## Target density for MgCdSeS (P3m1): a scan over share of Mg replaced by Hg

At which share of Mg replaced by Hg does MgCdSeS (P3m1) have a density of 4.08 g/cm³, to within 0.10 g/cm³? We address this with PBEsol calculations in VASP 6.6.1. Runs were possible only at the settings 0, 25, 50, 75 and 100 %.

The starting point is 75 %. It gives 5.96 g/cm³. The result is above the target. With only one point, the direction is unknown. A run at 25 % gives 4.71 g/cm³. The last change helped but was not enough. The next setting is 0 %, which gives 4.05 g/cm³. The tolerance is met, and the search stops after three runs.